Looking for the pressure that gives LuYZrTa (Pmm2) a volume per atom of 24.3 Å³ (within 0.1 Å³). Using r2SCAN in VASP 6.6.1. The available settings are 0, 2, 4 and 8 GPa. Nothing in between can be run.

First run at 0 GPa: 24.7 Å³. The result is too high. From physics, pressure lowers the volume per atom. So the search goes to 4 GPa. It gives 23.5 Å³. From a straight line through the last two results: about 1.3 GPa. Nearest setting, 2 GPa, gives 24.1 Å³. Target 24.3 Å³ sits between 0 GPa and 2 GPa. No available setting in between. Neither result is within the tolerance. Closest: 2 GPa, 24.1 Å³. Straight-line estimate for the target: about 1.3 GPa.